The task is to pick from 14 crystals that contain titanium one whose volume per atom is 15.891 Å³, to within 0.300 Å³. I run MACE-MPA-0 calculations in MACE 0.3.16 for one candidate after another.

For every candidate the mean atomic mass is known beforehand:

| candidate | structure | mean atomic mass (u) |
|---|---|---|
| Zr2TiNbSi8 | Pmm2 | 45.7 |
| ZrTi3N4 | Cmmm | 36.4 |
| Ba3HfTi2O9 | P4mm | 55.3 |
| HfTiSi2Ge2 | F222 | 71.3 |
| Ti3SiO8 | C2/m | 25.0 |
| Ti4TeO7 | Pmm2 | 35.9 |
| TiCu2PbO4 | I-4m2 | 55.8 |
| HfTi3Se8 | I-42m | 79.5 |
| SrCaTi2O6 | I-42m | 31.9 |
| Ti2MnAl2FeNi2 | P-4m2 | 47.2 |
| TiAl2Ru2W | Imm2 | 81.3 |
| LaTiAl2O6 | I-42m | 33.7 |
| ZrTi2Pb3O9 | P4/mmm | 63.5 |
| HfTiZnPd | P4/mmm | 99.5 |

In earlier results for crystals that contain titanium, the volume per atom is mostly larger when the mean atomic mass is higher. This tells me which candidate to try.

First I calculate SrCaTi2O6: 11.882 Å³. Too low. I move to a higher mean atomic mass and choose TiCu2PbO4 (55.8 u), which gives 13.220 Å³. Since that falls short, I pick HfTiSi2Ge2, with the higher mean atomic mass of 71.3 u. Its result is 16.046 Å³. This crystal meets the requirement, and the search ends.